**TiVO4 (I-4m2): finding the biaxial strain in the (001) plane that gives a wanted mean nearest-neighbour distance**

The aim here is to find the biaxial strain in the (001) plane at which TiVO4 (I-4m2) has a mean nearest-neighbour distance of 1.9407 Å, to within 0.0008 Å. The runs were done with PBE in the unnamed plane-wave code. Calculations are available only at the following settings: 0, +1.2, +2.4 and +3.6 %.

At 0 %, the starting point, the result is 1.9267 Å.

The value so far is too low. Since stretching a crystal usually moves its atoms apart, the next setting to try is +1.2 %, which gives 1.9393 Å.

The change went the right way but too little. Pushing on to +3.6 % gives 1.9457 Å.

Because the target lies between what +1.2 % and +3.6 % gave, we chose +2.4 %, which sits between the two, and got 1.9431 Å.

No setting reaches the target within the tolerance. The target of 1.9407 Å lies between the results for +1.2 % and +2.4 %, which are neighbours, but neither is close enough. The nearer one is +1.2 %, with 1.9393 Å. A straight line between the two results would hit the target at about +1.6 %.